A formation energy of −2.09 eV/atom, to within 0.10 eV/atom, is wanted from among 14 crystals of space group R-3m. The formation energy is worked out in VASP with PBE+U, one crystal at a time.

The table lists the mean atomic mass of each candidate, which is already known.

| candidate | mean atomic mass (u) |
|---|---|
| YCr4Bi3O14 | 52.17 |
| Ta4Mn3O12F2 | 53.27 |
| Gd2Co15Ni2 | 69.26 |
| Eu4YGa15 | 87.13 |
| Cs4BaNi3F12 | 53.65 |
| Eu2Ga2Fe15C3 | 59.87 |
| Eu2Zn11Cd6 | 89.35 |
| Eu5Ni2B6 | 72.47 |
| SrCr3NiO8 | 33.10 |
| Cs4Mn3NiF12 | 49.16 |
| Eu2Al2Fe15C3 | 55.98 |
| Mg4MnNi3O8 | 28.51 |
| Eu5Mn2C6 | 72.44 |
| Na2Cr3SbO8 | 32.27 |

For crystals of space group R-3m, earlier results link a higher mean atomic mass with a higher formation energy in most cases. That trend steers the choice of candidate. The first candidate is Mg4MnNi3O8, with a formation energy of −2.24 eV/atom. The result falls short. Choosing a higher mean atomic mass leads to Na2Cr3SbO8 (32.27 u), which gives −2.21 eV/atom. A straight line through the two latest results meets the target at a mean atomic mass of about 47.31 u. Cs4Mn3NiF12 (49.16 u) is the nearest still untried, and it gives −2.92 eV/atom. For Cs4Mn3NiF12, the result moved away from the target rather than towards it. Mean atomic mass is therefore not the whole story. The search continues. Since the value is too low, Eu2Ga2Fe15C3 is chosen for its higher mean atomic mass of 59.87 u. Its result is 0.00 eV/atom. On a linear estimate the target needs a mean atomic mass of about 52.20 u. Among the remaining candidates, YCr4Bi3O14 is closest at 52.17 u. Its result is −2.13 eV/atom. The crystal matches the target of −2.09 eV/atom, so no further crystals need checking.